Band gap of NaMgAs (P4/nmm) as a function of strain along [001] under uniaxial stress

At which strain along [001] under uniaxial stress does the band gap of NaMgAs (P4/nmm) reach 0.984 eV, within 0.006 eV? Calculations with PBE in VASP 6.6.1 answer this. The available settings are -1.5, -0.75, 0, +0.75 and +1.5 %, and no others.

The first run is at 0 %. It gives 0.959 eV. Too low. One point cannot show the direction. We try -1.5 % and get 1.016 eV.

From the last two runs, a straight line puts the target at about -0.66 %. The nearest setting is -0.75 %. There we get 0.988 eV. The result is close enough to 0.984 eV. The search ends after three runs.